The aim is to find the thickness of a film with (110) faces at which LaAg2 (Imma) has a mean nearest-neighbour distance of 2.8640 Å, within 0.0003 Å. Each run is a PBEsol calculation in the unnamed plane-wave code. Calculations are limited to 4, 6, 8 and 10 Å.

The first run, at 8 Å, gives 2.8649 Å. Since one run cannot show the direction, and the value is above the target, the next run is at 10 Å. It yields 2.8751 Å. The last step went in the wrong direction, so the next run is at 6 Å, on the other side. It gives 2.8642 Å. This matches the target within tolerance. Three runs in total.

The runs are summarized below in the order in which they were performed.

| thickness (Å) | mean nearest-neighbour distance (Å) |
|---|---|
| 8 | 2.8649 |
| 10 | 2.8751 |
| 6 | 2.8642 |